Volume per atom of HfNi4Sn (F-43m) as a function of biaxial strain in the (001) plane

Target: volume per atom of HfNi4Sn (F-43m) equal to 13.567 Å³ (tolerance 0.020 Å³). Varied: biaxial strain in the (001) plane. Method: r2SCAN, VASP 6.6.1. Runs exist for -2, -1, 0, +1 and +2 % only. Other settings are not covered.

A first calculation at 0 % gives 13.313 Å³.

+2 % is chosen next. The value so far is too low, and stretching a crystal usually gives it more volume. The run with +2 % gives 13.563 Å³. With 13.563 Å³ at +2 %, the target of 13.567 Å³ is met after two runs.